Here we search for the biaxial strain in the (110) plane that gives ZrHf3N4 (I4/mmm) a density of 11.918 g/cm³, within 0.040 g/cm³, using PBE in Quantum ESPRESSO. The choice is limited to -1.2, 0, +1.2 and +2.4 %, the only settings at which runs can be made.

At 0 %, the first result is 11.991 g/cm³. Because stretching a crystal usually lowers its density, a value that is too high points to +1.2 %. That run gives 11.807 g/cm³. The target of 11.918 g/cm³ lies between the results for 0 % and +1.2 %, yet both miss the tolerance. We therefore report 0 %, the closer one, with 11.991 g/cm³. Drawing a line between the two results, we would reach the target near +0.5 %.